### Tuning the Fermi velocity of Ag (hcp) by biaxial strain in the (11-20) plane

To find the biaxial strain in the (11-20) plane at which the Fermi velocity of Ag (hcp) comes to 13.149 ×10⁵ m/s within 0.006 ×10⁵ m/s, we ran rVV10 calculations in VASP. Runs were only possible at -1.5, -0.75, 0, +0.75 and +1.5 %.

A first run was made at 0 % and gave 13.190 ×10⁵ m/s.

Because the value was too high and one run gave no direction, we made a second run at −0.75 %. It came out at 13.146 ×10⁵ m/s.

This was close enough to 13.149 ×10⁵ m/s, which ended the search after two runs.